This entry determines, by r2SCAN calculations in VASP 6.6.1, the pressure at which SnSiO4 (R-3m) attains a density of 2.660 g/cm³ within 0.008 g/cm³. Calculations can be done at 0, 2, 4 and 8 GPa and at no other settings.

The first run, at 0 GPa, gives 2.619 g/cm³.
The value so far is too low. Since pressure raises the density, I move to 4 GPa, which gives 2.705 g/cm³.
The linear estimate through the last two points is 1.9 GPa. Taking the nearest available setting, 2 GPa, I obtain 2.663 g/cm³.
The result falls inside the tolerance, and I stop the search at this point.